We search 10 films that contain aluminium for an electron affinity of 3.4 eV, within 0.1 eV. Each candidate is calculated in turn with HSE06@PBE in GPAW. All structures were first relaxed with PBEsol. The calculations here used those structures.

The table below gives the band gap of every candidate. These values come from earlier calculations.

| candidate | crystal structure | film | band gap (eV) |
|---|---|---|---|
| Al2SiO5(001) | Cmcm | 9.1 Å | 7.1 |
| Y2AlGaN4(010) | Cm | 7.0 Å | 2.6 |
| AlGa2P2N(100) | Imm2 | 5.4 Å | 1.0 |
| Al2GaAs3(100) | I-4m2 | 8.0 Å | 1.7 |
| LaAlH6(11-20) | R-3m | 12.9 Å | 3.3 |
| AlIn2Sb3(11-20) | P3m1 | 9.1 Å | 1.3 |
| Al2O3(10-11) | R-3c | 5.9 Å | 6.9 |
| AlN(110) | zinc blende | 10.8 Å | 3.9 |
| AlGa4InAs2P4(010) | Cm | 5.9 Å | 0.7 |
| LiAlS2(11-20) | P3m1 | 7.5 Å | 3.8 |

For films that contain aluminium, a larger band gap mostly goes with a smaller electron affinity. The search uses this trend to pick candidates.

First comes Y2AlGaN4(010). Its result is 1.8 eV. This lies below the target. We therefore try AlGa4InAs2P4(010), whose band gap is smaller, at 0.7 eV. Its result is 4.9 eV. The last two results suggest, on a straight line, a band gap of about 1.6 eV. So Al2GaAs3(100) comes next, with 1.7 eV. It gives 3.9 eV. The search ended without a match. The results so far and the search rule place the wanted crystal at a band gap between 1.7 eV and 2.6 eV. No untried candidate falls in that range. The closest result was that of Al2GaAs3(100), at 3.9 eV.